## A crystal with a set mean nearest-neighbour distance, sought among crystals that contain germanium

Among 10 crystals that contain germanium, one with a mean nearest-neighbour distance of 2.23 Å, within 0.03 Å, is to be found. Candidates are calculated one at a time with PBEsol in GPAW 26.7.0.

Known in advance for all candidates is the mean atomic mass, given in the following table.

```
candidate          mean atomic mass (u)
Ag2GeS3 (Cmc2_1)                  64.09
HfWSiGe (P2_1/m)                 115.76
Si6GeSnO16 (C2/m)                 25.66
CaMgHfGe2 (Cmmm)                  77.63
Si3GeSn6 (Cm)                     86.91
CaGeBP (P4/nmm)                   38.62
ZrGeC2 (P3m1)                     46.97
GeS2 (P3_221)                     45.58
ZrGe2 (Fddd)                      78.83
Ge9Sn2C (Cm)                      75.26
```

The choice was guided by earlier results for crystals that contain germanium: where the mean atomic mass is higher, the mean nearest-neighbour distance is mostly larger as well.

1. HfWSiGe is calculated first. Its mean nearest-neighbour distance comes out as 2.58 Å.
2. The result is too high, so a crystal with a lower mean atomic mass is taken next: ZrGe2, with 78.83 u. It gives 2.72 Å.
3. The result for ZrGe2 moved away from the target, against the rule of thumb. So the mean atomic mass is not all that counts. The search continues. Since the last value exceeds the target, a candidate with a lower mean atomic mass is chosen. CaGeBP (38.62 u) gives 2.23 Å.

With this, a crystal matching the target of 2.23 Å is identified. The search ends here.